Goal: find the biaxial strain in the (100) plane at which the maximum zone-centre phonon frequency without LO shift of Bi2SeO2 (I4/mmm) reaches 441.7 cm⁻¹, within 0.6 cm⁻¹. We run LDA calculations in CP2K. The only settings we can calculate are 0, +1, +2 and +3 %.

We begin with +3 %, which yields 432.2 cm⁻¹. Since the first run already uses an extreme setting and its value is too low, the search can only move one way. +2 % is next and gives 440.1 cm⁻¹.

Still short of the target after a step in the right direction. A run further on, at +1 %, gives 442.0 cm⁻¹. This meets the target of 441.7 cm⁻¹, so no further runs are needed.